For SiO2 (rutile), the strain along [110] under uniaxial stress giving a density of 4.064 g/cm³ within 0.007 g/cm³ is located with PBE calculations in Quantum ESPRESSO 7.5. Results can be obtained at -2, -1, 0, +1 and +2 % and at no intermediate or additional settings.

The first run, at 0 %, gives 4.129 g/cm³. It is known that stretching a crystal usually lowers its density. With the current value too high, +1 % was therefore chosen next, and 4.095 g/cm³ was obtained. A linear estimate from the last two runs puts the target near +1.9 %. At +2 %, the closest setting available, 4.061 g/cm³ is obtained. This result lies within the tolerance of the target value, so no further runs were made.

All runs described above are listed below in the order in which they were made.

```
strain (%)  density (g/cm³)
0                     4.129
1                     4.095
2                     4.061
```